For TaWSeS3 (single layer), we search for the strain along the line at right angles to a shortest lattice vector under uniaxial stress that brings the mean nearest-neighbour distance to 2.4719 Å, within 0.0007 Å. Each run uses PBE in SIESTA. Only the settings -2, -1, 0, +1 and +2 % are available for a run, and the search stays within them.

We start at −1 % and obtain 2.4679 Å. So far the value is too low. We know that stretching a crystal usually moves its atoms apart. This points to 0 % as the next setting, and it yields 2.4718 Å. That is close enough to the target of 2.4719 Å, and the search ends here.